Question: which thickness of a film with (001) faces brings the electron affinity of Na3AsS4 (I-43m) to 4.043 eV, within 0.020 eV? We use PBEsol calculations in VASP to find out. Pick the setting from this list: 7, 10.5, 14 and 17.5 Å. Other values cannot be run.

The first run is at 10.5 Å. It gives 4.196 eV.

The result is above the target. To find the direction, we run at 17.5 Å. This gives 4.358 eV.

Wrong direction. We go to the other side, to 7 Å, and get 4.034 eV.

We are close enough to 4.043 eV now, so we stop. In total we made three runs.